We want to find the biaxial strain in the (0001) plane at which LiAlO2 (R-3m) has a volume per atom of 7.66 Å³, give or take 0.03 Å³. To do so, we run calculations with rigid-ion Morse in LAMMPS. It helps to keep in mind that the calculations cover just -2.4, -1.2, 0, +1.2 and +2.4 %, and nothing beyond these settings.

The first run, at 0 %, gives 7.94 Å³.
With the current result too high, physics offers a clear hint: stretching a crystal usually gives it more volume. Following that hint, the search moves to −2.4 %, which gives 7.67 Å³.
With this, the target of 7.66 Å³ is met within the tolerance, and no further runs are needed.